We want the lattice parameter a of TiSi2GeO8 (P3m1) to be 5.19 Å, within 0.01 Å, and vary the pressure to get there. The calculations use PBEsol in Quantum ESPRESSO 7.5. Only the following settings can be run: 0, 5, 10, 15 and 20 GPa.

We start at 0 GPa and obtain 5.43 Å. So far the result is too high. From physics we know that pressure usually shortens the lattice parameters. Following that, the next run is at 10 GPa, which gives 5.28 Å.

A linear estimate through the two latest runs points to about 16.0 GPa. Taking the nearest setting, 15 GPa, we obtain 5.22 Å. The value came closer but is still short of the target, so we continue to 20 GPa and get 5.15 Å. No available setting meets the tolerance. The target 5.19 Å falls between the results of the neighbouring settings 15 GPa and 20 GPa. Of these, 15 GPa comes closest, at 5.22 Å. Drawing a straight line between the two results, the target would be reached at about 17.1 GPa.